Among 15 crystals of space group Pmm2, a crystal is sought whose mean nearest-neighbour distance lies within 0.03 Å of 2.13 Å. The mean nearest-neighbour distance is obtained candidate by candidate from MACE-MPA-0 calculations in MACE. Each candidate's mean atomic mass, known beforehand, is given in the following table.

\begin{tabular}{lr}
\hline
candidate & mean atomic mass (u) \\
\hline
Co6NiRu & 64 \\
BaTi2SnO6 & 45 \\
Al3InAs2P2 & 51 \\
TaNb2WC4 & 75 \\
ScCuSeO & 51 \\
Zr2TiNbSi4 & 54 \\
Co5Rh & 66 \\
Al4As2PN & 38 \\
MnFe2CoPd8 & 90 \\
CaCdAsI & 89 \\
SrZrTiPbO6 & 53 \\
Sc6AlGaN8 & 30 \\
CrW2MoO12 & 44 \\
FeCoNi6 & 58 \\
Ca2SnPbO6 & 50 \\
\hline
\end{tabular}

The choice among the candidates draws on earlier results for crystals of space group Pmm2, in which those with a higher mean atomic mass mostly also have a larger mean nearest-neighbour distance. The first candidate is Co6NiRu, whose mean nearest-neighbour distance comes out as 2.47 Å. The last result is too high, so a crystal with a lower mean atomic mass was taken next: CrW2MoO12, with a mean atomic mass of 44 u. It gave 1.79 Å. A linear estimate from the last two results suggests a mean atomic mass of roughly 54 u. The closest remaining candidate is Zr2TiNbSi4, with 54 u, whose calculation yielded 2.63 Å. From a linear estimate through the last two points, a mean atomic mass of about 48 u is expected to meet the target. Ca2SnPbO6, with 50 u, lies closest, and it gave 2.11 Å. The target is thus met by Ca2SnPbO6, at 2.11 Å.